Finding the strain along [0001] under uniaxial stress at which Zr2Hf3C5 (R-3m) reaches a target mean nearest-neighbour distance

For Zr2Hf3C5 (R-3m), the strain along [0001] under uniaxial stress is sought at which the mean nearest-neighbour distance equals 2.3296 Å to within 0.0008 Å. The runs use PET-OMat-S in UPET 0.3.1. Calculations can be done at -1, 0, +1 and +2 % and at no other setting.

At 0 %, the first run gives 2.3319 Å. It is known that stretching a crystal usually moves its atoms apart. With the current value too high, the search continues at -1 %, which yields 2.3278 Å. Since -1 % and 0 % are neighbours and their results bracket 2.3296 Å without either falling within the tolerance, the search stops here. Of the two, -1 % is closer, at 2.3278 Å, and a straight line between them meets the target at about -0.6 %.